### Finding the biaxial strain in the (110) plane that gives Si (diamond) a chosen bulk modulus

The aim is to find the biaxial strain in the (110) plane at which Si (diamond) has a bulk modulus of 99.1 GPa, within 0.9 GPa. The runs use PBEsol in Quantum ESPRESSO 7.5. The possible settings are -1, 0, +1 and +2 %. Values between them were not calculated.

The first run is made at +1 %. The result is 87.5 GPa. This is too low. One run does not show which way to go. A second run is made at +2 %. It gives 81.7 GPa.

By a linear estimate, the target lies at about -1.0 %. The run is made at -1 %, the nearest possible setting. It yields 99.2 GPa. This is close enough to the target. The search took three runs in all.